Using LDA in CP2K, the electron affinity was calculated for one candidate at a time, to find which of 12 sheets that contain germanium reaches 4.412 eV, within 0.090 eV.

The band gap of each candidate is known from earlier calculations and listed below.

| candidate | form | band gap (eV) |
|---|---|---|
| GeSn2S6 | single layer | 1.193 |
| TiGeO3 | single layer | 1.647 |
| GeSn3Se8 | 2 layers | 0.264 |
| Ge6TeS5 | single layer | 0.844 |
| GeC | 5 layers | 0.448 |
| Ge2Bi2S5 | single layer | 0.587 |
| GaGeTe | 2 layers | 0.660 |
| Ge8Te5Se3 | single layer | 0.724 |
| GePbS2 | single layer | 1.299 |
| GeSnSe4 | single layer | 0.193 |
| GeO | single layer | 2.097 |
| Ge2Sb2Se5 | 2 layers | 0.155 |

For sheets that contain germanium, previous calculations suggest a simple rule: where the band gap is larger, the electron affinity is mostly smaller. The next candidate is picked accordingly. A first calculation for Ge2Sb2Se5 yields an electron affinity of 4.737 eV. The result lies above the target. We therefore moved to a larger band gap and tried GeC (0.448 eV), which gives 4.418 eV. This crystal is the one we were looking for, so the search stops here.